Runs with PBE+D3(BJ) in GPAW 26.7.0 determine at which strain along [11-20] under uniaxial stress the volume per atom of Ga4TeSe2S (P3m1) comes to 25.102 Å³, within 0.010 Å³. Runs are possible only at the following settings: -1, -0.5, 0, +0.5 and +1 %.

First run at 0 %: 25.212 Å³.

The current value is too high. It is known that stretching a crystal usually gives it more volume. The next setting is therefore −1 %, giving 25.071 Å³.

The target lies between the results at −1 % and 0 %, so −0.5 % is next. It gives 25.142 Å³.

No setting meets the tolerance. The target of 25.102 Å³ lies between the results for the neighbouring settings −1 % and −0.5 %, but neither is close enough. The closer is −1 %, with 25.071 Å³. A straight line between the two reaches the target at about −0.78 %.